Using PET-MAD-S 1.6 in UPET, I search for the pressure that gives TaRu2 (P6_422) a density of 13.938 g/cm³, with a tolerance of 0.020 g/cm³. The available settings are 0, 2, 4 and 6 GPa. I cannot run the calculation at any other value.

The run at 6 GPa comes first and gives 14.169 g/cm³.

At this point the result was too high. It is known that pressure raises the density, so the next run used 2 GPa and gave 13.930 g/cm³.

The value is within the tolerance, which completes the search in two runs.

By interpolation between runs, the setting for exactly 13.938 g/cm³ is about 2.13 GPa.